## Screening crystals that contain oxygen for a chosen band gap

Which of 10 crystals that contain oxygen has a band gap of 3.81 eV, within 0.20 eV? We answer this one candidate at a time. Each calculation uses PBE in the unnamed code. The formation energies below are taken from earlier calculations, one per candidate.

```
candidate	structure	formation energy (eV/atom)
IrWO4	P-42_1m	-1.3144
RbKNiO2	Cmcm	-1.1437
CsS2O6	R-3m	-0.5817
SrZnO2	Pnma	-2.0733
CsLiTa2O6	Fm-3m	-2.4302
Na3LiC2O6	Cm	-1.7500
ZrHfSiGeO8	Pm	-2.6608
SrRuO3	I4/mcm	-1.7772
Li6MgO4	P6_3mc	-1.8570
Na3LiFe4O8	P1	-1.5502
```

We limit the rule to crystals that contain oxygen. For these, earlier results show that a higher formation energy mostly means a smaller band gap. The next candidate is chosen accordingly.

The search begins with Na3LiFe4O8. It gives 1.52 eV. The value falls short of the target. We pick a lower formation energy. CsLiTa2O6 has -2.4302 eV/atom and yields 2.12 eV. The result lies below the target. So we move to a lower formation energy. ZrHfSiGeO8, with -2.6608 eV/atom, gives 3.79 eV. The result meets 3.81 eV. So this crystal is the answer.